**Adjusting the minimum direct gap of ZnH6C2 (P2_1/c) by pressure**

The question for ZnH6C2 (P2_1/c) is at which pressure its minimum direct gap reaches 7.07 eV, within 0.03 eV. We answer it with DD-r2SCANH calculations in the unnamed plane-wave code. The atomic positions and cell shapes had already been relaxed with HSE06+D3 before the present calculations. Runs exist for 0, 1, 2, 3 and 4 GPa and for no other settings, so the question has to be answered on this grid.

The search begins at 0 GPa, where the value is 7.51 eV.

Since the first run, made at the end of the range, gave a value that was too high, every setting that could lower it lies on the same side. We take 2 GPa next and find 7.15 eV.

That step was not large enough, although the direction was correct. At 3 GPa, further along, the result is 7.05 eV.

This result is close enough to the target of 7.07 eV, and the search stops after three runs.

If we interpolate between the runs, the value 7.07 eV itself is reached at roughly 2.80 GPa.